# Selection of films that contain indium with a given surface energy

The aim is to find, among 14 films that contain indium, one with a surface energy of 1.67 J/m² within 0.05 J/m². Candidates are calculated one after the other with PBEsol in VASP. The table below lists the mean nearest-neighbour distance of each candidate from earlier calculations.

\begin{tabular}{lrrr}
\hline
candidate & crystal structure & film & mean nearest-neighbour distance (Å) \\
\hline
ScInN2(110) & P4/mmm & 6.8 Å & 2.23 \\
In2WMoAs2(100) & C2/m & 9.3 Å & 2.66 \\
In2BiSb(010) & P2\_1/m & 4.8 Å & 3.11 \\
In2CS(11-20) & R3m & 3.8 Å & 2.21 \\
Y2AlInN4(11-20) & P3m1 & 9.0 Å & 2.04 \\
Al6In(100) & C2/m & 4.7 Å & 2.77 \\
Sc3In2N5(110) & I4/mmm & 4.5 Å & 2.17 \\
AlIn4Sb5(11-20) & R3m & 4.6 Å & 2.74 \\
GaIn2As3(100) & Imm2 & 4.2 Å & 2.47 \\
InAlN2(100) & Pna2\_1 & 5.7 Å & 1.87 \\
AlGaInN3(001) & P2\_1 & 4.9 Å & 1.87 \\
Al2GaIn3As3P3(010) & Cm & 12.3 Å & 2.42 \\
InP(001) & rock salt & 13.6 Å & 2.70 \\
YSc2InN4(100) & I4/mmm & 11.6 Å & 2.25 \\
\hline
\end{tabular}

Since earlier results for films that contain indium mostly pair a larger mean nearest-neighbour distance with a lower surface energy, the candidates are chosen accordingly.

A first calculation for In2CS(11-20) gives 0.73 J/m².

This is too low, so a crystal with a smaller mean nearest-neighbour distance is next: InAlN2(100), with a mean nearest-neighbour distance of 1.87 Å. It gives 1.65 J/m².

This result lies within the tolerance, so this crystal is the one looked for.